## Setting the lattice parameter b of ZnH6C2 (P2_1/c) through the choice of pressure

We seek the pressure at which the lattice parameter b of ZnH6C2 (P2_1/c) reaches 7.0873 Å within 0.0040 Å, using calculations with HSE06+D3 in VASP 6.6.1. Computations were restricted to 0, 1, 2 and 3 GPa.

Starting at 0 GPa, the result is 7.3910 Å.

1 GPa is chosen next because the value is too high and pressure usually shortens the lattice parameters. It gives 7.0896 Å. This lies within tolerance, so the search stops after two runs.